**Finding the right strain along [001] under uniaxial stress for a chosen volume per atom in SbAs3 (Pm)**

We want the strain along [001] under uniaxial stress at which SbAs3 (Pm) has a volume per atom of 23.65 Å³, to within 0.03 Å³, and we find it with PBEsol calculations in Quantum ESPRESSO. The choice is limited to the settings that can actually be calculated, namely -1.6, -0.8, 0, +0.8 and +1.6 %.

We start at -1.6 % and get 22.99 Å³. The value so far is too low. Since stretching a crystal usually gives it more volume, the next setting to try is -0.8 %, which gives 23.17 Å³.

A linear estimate from the last two runs points to about +1.33 %. The nearest setting we can use is +1.6 %, and it gives 23.65 Å³. That is close enough, and the search ends.